# A target degree of spin polarisation near the Fermi level among crystals that contain indium

Which of 8 crystals that contain indium has a degree of spin polarisation near the Fermi level of 22.19 %, within 2.00 %? To find out, we run LAK calculations in VASP, one candidate per run. These calculations start from structures relaxed earlier with another method, namely r2SCAN.

What we have to start with is the mean atomic mass of each one:

```
candidate,mean atomic mass (u)
AlInFe4B4 (Cmmm),40.8
Mn4AlInB4 (Cmmm),40.5
Sc2TiInO6 (R3),34.9
Mn4In5Ni (P4/mmm),85.3
InNi3Pd3Sn (Pmm2),91.1
InNi3Au3Sn (Pmm2),125.1
InCoAgAu (F-43m),119.6
InCo2 (P6_3/mmc),77.6
```

Because earlier results for crystals that contain indium show a higher mean atomic mass mostly paired with a lower degree of spin polarisation near the Fermi level, the mean atomic mass guides which candidate to try.

1. The first candidate is Mn4AlInB4, and it gives 55.22 %.
2. The value is too high. A crystal with a higher mean atomic mass is taken next, InNi3Pd3Sn (91.1 u), and gives 36.15 %.
3. That is too high, so a crystal with a higher mean atomic mass comes next: InCoAgAu, with a mean atomic mass of 119.6 u. It gives 23.37 %.

Here we have it: this crystal is the one we wanted.